A wanted phonon-limited electron mobility at 300 K across the stress for GeSiC2 (P-6m2): finding the right strain along [11-20] under uniaxial stress

At which strain along [11-20] under uniaxial stress does the phonon-limited electron mobility at 300 K across the stress of GeSiC2 (P-6m2) come to 136.73 cm²/(V s), within 1.00 cm²/(V s)? This is found out here by a series of calculations with r2SCAN+D3(BJ), carried out in VASP 6.6.1. For the mobility, the bands were fitted to HSE06 in VASP, and the electron–phonon couplings come from a GGA in Quantum ESPRESSO. Calculations can be run only at the following settings: -1, -0.5, 0, +0.5 and +1 %.

A value of 151.45 cm²/(V s) is found in the first run, which is made at +0.5 %. So far the value is too high. One run is not enough to show which way to go, so the calculation is repeated at +1 %, giving 156.81 cm²/(V s). The next setting is found with a straight line through the last two runs, which meets the target at about -0.87 %. At -1 %, the nearest setting available, a value of 129.77 cm²/(V s) is obtained. By a linear estimate through the last two points, about -0.49 % would be needed. The run is therefore made at -0.5 %, the nearest available setting, and gives 137.28 cm²/(V s). The target is therefore met within the tolerance, and the search ends here after four runs.